The task is to find the pressure that gives K2AgSbBr6 (Fm-3m) a band gap of 1.38 eV, to within 0.02 eV. The runs use HSE06@PBE in GPAW. A relaxation with r2SCAN preceded these calculations and fixed the structures. Calculations are available only at the following settings: 0, 1, 2, 3 and 4 GPa.

Starting at 1 GPa, the run gives 1.45 eV. The value is above the target, but the direction is not yet known, so we try 3 GPa. This gives 1.30 eV.

From the last two runs, a linear estimate gives about 1.9 GPa. The closest available setting, 2 GPa, yields 1.37 eV. Here the result meets the tolerance, and the search ends.